## Biaxial strain in the (11-20) plane and the band gap of ZnTe (wurtzite)

This section asks one question. What biaxial strain in the (11-20) plane gives ZnTe (wurtzite) a band gap of 1.594 eV, within 0.030 eV? Runs with r2SCAN in the unnamed code settle it. The calculations can be done at 0, +1, +2 and +3 % only.

At 0 %, the first run yields 1.827 eV. The search started from an extreme setting. That run gave a value that was too high. All remaining settings therefore lie on one side. The next choice was +1 %, which gave 1.687 eV. The last two runs suggest, on a straight line, about +1.7 %. So the next run is at +2 %, the nearest setting. It gives 1.542 eV. The search ends without a match. The settings +1 % and +2 % are neighbours, and the target of 1.594 eV lies between their results. Neither result is within the tolerance. The closest is +2 %, with 1.542 eV. A straight line between the two results reaches the target at about +1.6 %.

Each run is listed in the table below, in sequence.

| strain (%) | band gap (eV) |
|---|---|
| 0 | 1.827 |
| 1 | 1.687 |
| 2 | 1.542 |